# A crystal with a target effective hole mass from a set of crystals that contain phosphorus

One candidate at a time, PBE+D3 calculations in CP2K 2026.2 give the effective hole mass of 12 crystals that contain phosphorus, until one reaches 0.33 mₑ within 0.01 mₑ. Before the calculations, each structure was relaxed with PBEsol. Earlier calculations give the minimum direct gap of each candidate, listed below.

```
candidate     structure  minimum direct gap (eV)
GaIn5As2P4           P1                      0.4
AlIn5P6              Cm                      1.0
BaLiGaP2          I-4m2                      0.4
Al5As2P3          I-4m2                      1.6
Al2SbP            P-4m2                      0.6
CaCd2P2           P-3m1                      1.0
BP             wurtzite                      2.8
Al3GaIn3P7          R3m                      1.0
Al5In2P7          I-4m2                      1.5
Si2P2O           Cmc2_1                      1.6
InP         zinc blende                      0.6
Al5As4P             R3m                      2.1
```

The choice is guided by earlier results for crystals that contain phosphorus: where the minimum direct gap is larger, the effective hole mass is mostly larger as well.

The first candidate is Al2SbP, with an effective hole mass of 0.24 mₑ. The result is too low. Next is AlIn5P6, whose minimum direct gap is larger (1.0 eV), giving 0.18 mₑ. The rule of thumb fails for AlIn5P6, whose result moved away from the target. So the minimum direct gap alone does not determine the outcome. The search continues. Since the value falls short of the target, Al5As2P3 follows, with a larger minimum direct gap (1.6 eV) and a result of 0.33 mₑ. This crystal satisfies the target within tolerance and is the one sought.